# Finding the biaxial strain in the (001) plane at which Sc3AlIn2N6 (C2/m) reached a chosen volume per atom

The question was at which biaxial strain in the (001) plane Sc3AlIn2N6 (C2/m) would have a volume per atom of 11.85 Å³, to within 0.04 Å³. Calculations with PBE in VASP were used to answer it. The only settings at which runs could be carried out were -1.5, 0, +1.5 and +3 %.

I started at 0 %, which gave 11.59 Å³. At this point the value was too low. From physics, stretching a crystal usually gives it more volume. Following this, +1.5 % was run next and gave 11.85 Å³. At +1.5 % the value was 11.85 Å³, which met the target. The search took two runs.